**Finding the pressure that gives Mg3ZnO4 (R-3m) a target volume per atom**

This brief looks for the pressure at which Mg3ZnO4 (R-3m) has a volume per atom of 9.124 Å³, to within 0.020 Å³. The calculations use rigid-ion Morse and are run with LAMMPS. For reference, the available settings are 0, 3, 6 and 9 GPa, and no others.

Starting at 3 GPa, the calculation gives 9.252 Å³. The value so far is too high. Since pressure lowers the volume per atom, the next run moves to 6 GPa, which gives 9.111 Å³. With this, the target of 9.124 Å³ is reached within the tolerance, and no further runs are needed. An interpolation between the runs places an exact value of 9.124 Å³ at roughly 5.72 GPa.